On the biaxial strain in the (001) plane required for a given minimum direct gap in SiGeSn2O8 (P2/m)

Using GPAW and HSE06@PBE, a series of runs was performed on SiGeSn2O8 (P2/m) to locate the biaxial strain in the (001) plane at which its minimum direct gap equals 3.11 eV within 0.03 eV. The crystal structures used here had previously been relaxed with PBEsol. Only the following settings can be computed: 0, +1.5, +3 and +4.5 %.

The value obtained at 0 %, the starting point, is 3.30 eV. With the first run at the outermost setting and its value too high, only settings on the opposite side are left to consider. The next run, at +1.5 %, gives 3.12 eV. As this lies within the tolerance around the target value, 3.11 eV, the search stops here after two runs.